Finding the share of Sn replaced by Zr that gives SrSnO3 (I4/mcm) a desired density

At which share of Sn replaced by Zr does the density of SrSnO3 (I4/mcm) come to 5.541 g/cm³, within a tolerance of 0.050 g/cm³? To answer this, a series of SevenNet-0+D3(BJ) calculations was run in SevenNet 0.13.0. Calculations are available only at 0, 25, 50, 75 and 100 %, so the answer can be given only in terms of these settings.

The first setting tried is 100 %, which gives 5.336 g/cm³. The opening run used a setting at the limit of the range, and its value turned out to be too low. This left only one side of the range open, so the search moved on to 50 %, where the value was 5.785 g/cm³. A straight line through the last two runs reaches the target at about 77 %. The nearest available setting is 75 %, which gives 5.557 g/cm³. This lies within the tolerance of the target, and the search therefore ends here.